The task here is to find the share of As replaced by Si that brings the lattice parameter c of NbAs2 (C2/m) to 7.780 Å, with a tolerance of 0.001 Å. The answer comes from calculations with PBEsol using VASP. Calculations are available only at the following settings: 0, 4.17, 8.33 and 12.5 %.

The search begins at 0 %, where the result is 7.772 Å. Since the first run already sat at one end of the range of settings and its value was too low, the remaining candidates all lie on one side of it. Of these, 8.33 % comes next, and it gives 7.783 Å.

A linear estimate from the last two runs puts the target at about 6.1 %. The nearest setting we can use is 4.17 %, and it gives 7.780 Å. With this, the target of 7.780 Å is met within the tolerance, and the search is complete.